The number of layers is varied until the ionisation energy of MoTe2 (P6_3/mmc) comes to 4.968 eV, within 0.006 eV. The runs use LDA in Quantum ESPRESSO. Before these calculations, the structures had been relaxed with rVV10. A run can be set up at 1, 2, 3 and 4 layers, but not at any other setting.

The search starts at 1 layer. The result is 5.105 eV. The first run used a setting at one end of the range, and its result was too high. Only settings on one side of it remain. The next run uses 3 layers and gives 4.988 eV. The target is still ahead in the same direction. The next run is at 4 layers. It gives 4.972 eV. That lies within the tolerance around the target of 4.968 eV. The search stops here.